The question considered here is which number of layers brings the ionisation energy of CdH2O2 (P-3m1) to 4.549 eV, to within 0.008 eV. It is answered by calculations in VASP with r2SCAN+D3(BJ). Runs were possible at 1, 2, 3 and 4 layers only, and the discussion below is confined to these settings.

The search begins at 1 layer, where the result is 4.650 eV.

With the initial run placed at the end of the range and its result lying above the target, every remaining candidate setting lies on a single side. Of these, 3 layers is taken next, and it gives 4.503 eV.

Since the results at 1 layer and 3 layers bracket the target, an intermediate setting, 2 layers, is chosen next. The result is 4.553 eV.

With this result, the target of 4.549 eV is met within the tolerance, and the search concludes after three runs.